**Strain along [1-100] under uniaxial stress needed for the target volume per atom of TaNbCo4 (R-3m)**

This report tracks a search for the strain along [1-100] under uniaxial stress that brings the volume per atom of TaNbCo4 (R-3m) to 12.069 Å³ within 0.008 Å³, using PBEsol in VASP. Only the settings -3, -2, -1 and 0 % are available for runs.

Starting at 0 % gives 12.178 Å³. The value so far is too high. Since stretching a crystal usually gives it more volume, the next run used -1 %, which gave 12.123 Å³. A straight line through the last two runs reaches the target at about -2.0 %. The nearest available setting, -2 %, gives 12.071 Å³. This is close enough to the target, and the search ends after three runs.